For In2AsP (P-4m2), we want to find the strain along [001] under uniaxial stress at which the minimum optical phonon frequency comes to 63.7 cm⁻¹, within 0.5 cm⁻¹. We answer this with calculations using SevenNet-l3i5+D3(BJ) in SevenNet. The settings available to us are limited to -2, -1, 0, +1 and +2 %, so the search has to stay within these values.

The search starts at +2 %, where the result is 64.5 cm⁻¹.

A value that is too high at an extreme setting narrows the search a good deal: only the settings on one side are left. Following this, we move on to 0 %. The calculation gives 59.6 cm⁻¹.

The results at 0 % and +2 % lie on either side of the target. A setting between them, +1 %, is the natural next choice. It gives 62.2 cm⁻¹.

The search stops here with no match. A straight line between the results for +1 % and +2 % reaches 63.7 cm⁻¹ at about +1.7 %, but those two neighbouring settings are the nearest we can use, and neither result is within the tolerance. The closer one is +2 %, at 64.5 cm⁻¹.

For reference, here are all the runs from this example, listed in the order they were made.

```
strain (%)	min. optical phonon at Γ (cm⁻¹)
2	64.5
0	59.6
1	62.2
```